# Tuning the volume per atom of ZrHfSe4 (P2_1/m) by strain along [100] under uniaxial stress

At which strain along [100] under uniaxial stress the volume per atom of ZrHfSe4 (P2_1/m) reaches 23.120 Å³, within 0.020 Å³, is determined below by a series of r2SCAN calculations in VASP. The available runs are restricted to the settings -3, -2, -1 and 0 %.

Starting at 0 %, the calculation returns 23.354 Å³. The last value was too high. Because stretching a crystal usually gives it more volume, the search continued at -1 %, where the value is 23.258 Å³. A straight line through the last two runs reaches the target at about -2.4 %. The nearest available setting is -2 %, which gives 23.168 Å³. Drawing a straight line through the two most recent results gives about -2.5 % for the target. The run at -3 %, the nearest available setting, gives 23.089 Å³. No setting meets the tolerance. The target of 23.120 Å³ lies between the results for the neighbouring settings -3 % and -2 %, but neither is close enough. The nearer of the two is -3 %, with 23.089 Å³. Linear interpolation between the two results reaches the target at about -2.6 %.